## Screening crystals of space group R3m by minimum direct gap

Among 11 crystals of space group R3m, we seek one with a minimum direct gap of 2.3 eV within 0.1 eV. The calculations use PBE as implemented in VASP, one candidate at a time. The table gives the mean nearest-neighbour distance of the candidates, taken from earlier calculations.

```
candidate      mean nearest-neighbour distance (Å)
Mg7Te5Se2                                    2.718
Zn3Be2SeS4                                   2.223
Zr2Co2SbP                                    2.464
MgGa2O4                                      1.957
SnPbO2                                       2.235
CuAgBr2                                      2.533
Zn5Cd2Te6S                                   2.646
Mg4Te2SeS                                    2.618
LuCuPF                                       2.308
SrTiO3                                       2.058
Al4In4Sb3AsP4                                2.492
```

The choice of candidates follows a trend in earlier results for crystals of space group R3m. There, a larger mean nearest-neighbour distance mostly comes with a smaller minimum direct gap. CuAgBr2 is calculated first. The result is 0.4 eV. The value lies below the target, so we move to a smaller mean nearest-neighbour distance. MgGa2O4 has 1.957 Å and gives 2.3 eV. This crystal is therefore the one sought, and the search ends.